At what share of P replaced by As does CdSnP2 (I-42d) have a mean nearest-neighbour distance of 2.5446 Å, within 0.0050 Å? Calculations with r2SCAN in VASP answer this. Runs exist for 0, 25, 50, 75 and 100 % only.

The first run, at 100 %, gives 2.6342 Å. Too high a value at the very first setting, which lies at one end of the range, leaves settings on one side only. Of these, 50 % is tried next and gives 2.5679 Å. On a straight line through the previous two results the target falls at about 32 %. Running at 25 %, the nearest setting, gives 2.5479 Å. The run at 25 % gives 2.5479 Å, which meets the target. In total three runs were needed.